The lattice parameter a of Ti3Co3SiGe2 (P-6) should reach 5.9739 Å, within 0.0060 Å. The pressure needed for this is found by PET-OMAD-S calculations in UPET 0.3.1. Runs can be made at 0, 4, 8 and 12 GPa and at no other settings.

Starting at 0 GPa, the result is 6.0178 Å.

The current value is too high, and pressure usually shortens the lattice parameters. The search therefore moves to 4 GPa, which yields 5.9739 Å.

This lies within the tolerance, and the search is complete.